## Finding the biaxial strain in the (0001) plane at which Ti3Pt3Si2Ge (P-62m) reaches a target density

The task is to find the biaxial strain in the (0001) plane at which Ti3Pt3Si2Ge (P-62m) has a density of 10.385 g/cm³, to within 0.010 g/cm³. Calculations with PBEsol, performed in GPAW 26.7.0, provide the answer. Only the settings -1, 0, +1 and +2 % can be used in the calculations.

The run at 0 % serves as a starting point and gives 10.567 g/cm³. It is known that stretching a crystal usually lowers its density. With the present value too high, the search therefore continues with +1 %, and the result is 10.467 g/cm³. A straight line through the last two runs reaches the target at about +1.8 %. The nearest available setting is +2 %, which gives 10.383 g/cm³. With this value the target of 10.385 g/cm³ is met within the tolerance, and the search is finished.